Calculations with LDA in SIESTA 5.4.2 were run on 13 crystals of four elements, one at a time, to find one whose formation energy reached -1.1638 eV/atom within 0.0800 eV/atom. Values of volume per atom from earlier calculations, one per candidate:

\begin{tabular}{lr}
\hline
candidate & volume per atom (Å³) \\
\hline
Zn6Te3SeS2 (P31m) & 23.8 \\
MnHgTeSe (P3m1) & 27.7 \\
In4Ag6AuPd (Cm) & 17.5 \\
In3AsPN (P3m1) & 22.5 \\
Mg3Ga2Cl2O5 (I4/mmm) & 12.7 \\
Ba2YTaF12 (C222) & 14.5 \\
Al3In2As3P2 (R3m) & 23.5 \\
Sb2POF (P4/nmm) & 16.8 \\
Na2SbPN4 (I-4) & 12.7 \\
SnPbTeSe (P4/nmm) & 29.5 \\
HfTi2WSi4 (Pm) & 14.6 \\
Al2Ga2InN5 (Cm) & 11.5 \\
V2WMoSi8 (Cmm2) & 12.8 \\
\hline
\end{tabular}

For crystals of four elements, earlier results showed volume per atom and formation energy rising together: where the volume per atom was larger, the formation energy was mostly higher as well. The candidates were chosen accordingly. The first crystal calculated was MnHgTeSe, with a result of 0.0804 eV/atom. The last result was above the target. Next was In3AsPN, chosen for its smaller volume per atom of 22.5 Å³, and it gave -0.0736 eV/atom. Since the value was too high, the next candidate needed a smaller volume per atom. Sb2POF, at 16.8 Å³, was run and gave -1.0692 eV/atom. To bring the value down toward the target, a smaller volume per atom was tried: HfTi2WSi4, at 14.6 Å³, which gave -0.6590 eV/atom. The result for HfTi2WSi4 moved away from the target, against the rule of thumb, so the volume per atom was not all that counted. The search went on. Result too high. Moved to a smaller volume per atom with Al2Ga2InN5 (11.5 Å³): -1.1818 eV/atom. Its result lay within the tolerance, so this was the crystal looked for. The search ended after five runs.